Hf2SiGeO8 (I-4): finding the biaxial strain in the (001) plane that gives a chosen minimum direct gap

At which biaxial strain in the (001) plane does the minimum direct gap of Hf2SiGeO8 (I-4) come to 5.19 eV, within 0.01 eV? I answered this with r2SCAN calculations in VASP 6.6.1. The available settings are 0, +0.5, +1 and +1.5 %. No runs are possible between or beyond these values.

I started at 0 %, which gave 5.36 eV. Starting from the extreme setting gave a result above the target, so there was only one direction left to go. I moved to +0.5 %, and the result was 5.28 eV. Drawing a straight line through the last two results, I expected the target near +1.06 %. The closest setting I could use was +1 %, which gave 5.19 eV. Since this lies within the tolerance, no further runs were needed. The search took three runs in total.